Tuning the density of Fe (bcc) by biaxial strain in the (111) plane

I wanted to find the biaxial strain in the (111) plane at which Fe (bcc) had a density of 7.954 g/cm³, to within 0.030 g/cm³, and ran PET-OMat-S calculations in UPET to find it. The set of settings open to calculation was 0, +1.5, +3 and +4.5 %, and nothing else.

My first run was at 0 %. It gave 8.145 g/cm³. Since stretching a crystal usually lowers its density and the current value was too high, the next run went to +3 %. That run gave 7.775 g/cm³.

The last two runs, joined by a straight line, pointed to about +1.5 %. The closest setting I could use was +1.5 %, and it gave 7.956 g/cm³. Since that was close enough to 7.954 g/cm³, no further runs were needed.